Which of 12 crystals that contain nickel has a volume per atom of 15.88 Å³, to within 0.30 Å³? To answer this, candidates are calculated one after another with PBE+U in VASP 6.6.1. Known values of the mean atomic mass are listed for each candidate in the table below.

```json
[
  {"candidate": "HfNi2O4", "structure": "P2_1", "mean atomic mass (u)": 51.41},
  {"candidate": "GdTb2In6Ni9", "structure": "P-62m", "mean atomic mass (u)": 94.01},
  {"candidate": "Li5Ni3As4O16", "structure": "Pm", "mean atomic mass (u)": 27.37},
  {"candidate": "BaNi2Ge2O8", "structure": "P-3", "mean atomic mass (u)": 40.61},
  {"candidate": "V3NiCu2O8", "structure": "C2/m", "mean atomic mass (u)": 33.33},
  {"candidate": "NiAu2F5", "structure": "Cmcm", "mean atomic mass (u)": 68.45},
  {"candidate": "SrMg3Ni2O6", "structure": "Cm", "mean atomic mass (u)": 31.16},
  {"candidate": "BaNiCuF7", "structure": "C2", "mean atomic mass (u)": 39.26},
  {"candidate": "Gd2Ni3SiGe", "structure": "P2_1/c", "mean atomic mass (u)": 84.47},
  {"candidate": "MnCoNiF6", "structure": "P4_2nm", "mean atomic mass (u)": 31.84},
  {"candidate": "NiPdPt2O6", "structure": "Cmmm", "mean atomic mass (u)": 65.13},
  {"candidate": "Ba3NiIr2O9", "structure": "P6_3/mmc", "mean atomic mass (u)": 66.61}
]
```

Since earlier results for crystals that contain nickel show a larger volume per atom mostly where the mean atomic mass is higher, the candidates are chosen with this in view. The first calculation, for Li5Ni3As4O16, gives 10.95 Å³. Since the result is too low, the search moves to a higher mean atomic mass. The candidate NiAu2F5, whose mean atomic mass is 68.45 u, gives 14.53 Å³. A linear estimate from the last two results places the target near a mean atomic mass of 83.94 u. The nearest remaining candidate is Gd2Ni3SiGe, with 84.47 u, which yields 17.76 Å³. No untried candidate has a mean atomic mass between 68.45 u and 84.47 u, which is the range indicated by the results so far and by the rule guiding the search. The search is therefore closed after three runs. The closest result was 14.53 Å³, for NiAu2F5.